## Target volume per atom among crystals of space group P-3m1 that contain chlorine

The 13 crystals of space group P-3m1 that contain chlorine are searched for a volume per atom of 17.14 Å³, within 0.60 Å³, by calculating one candidate at a time with PBE in VASP 6.6.1.

The table gives the mean atomic mass, already known, for every candidate.

| candidate | mean atomic mass (u) |
|---|---|
| Al3Cl | 29.10 |
| Ag2Cl3 | 64.42 |
| NaCl | 29.22 |
| LiCl | 21.20 |
| Be2Cl3 | 24.87 |
| CCl2 | 27.64 |
| In3Cl2 | 83.07 |
| Na3Cl2 | 27.97 |
| AgCl | 71.66 |
| Mn2Cl3 | 43.25 |
| Cs2Cl3 | 74.43 |
| KZr2Cl6 | 48.25 |
| Si3Cl2 | 31.03 |

For crystals of space group P-3m1 that contain chlorine, earlier results link a higher mean atomic mass mostly to a larger volume per atom. The search uses this to choose candidates.

1. The first candidate is Si3Cl2, with a volume per atom of 27.45 Å³.
2. Too high, hence a lower mean atomic mass. LiCl, at 21.20 u, gives 17.44 Å³.

The value falls inside the tolerance, so the search stops with this crystal.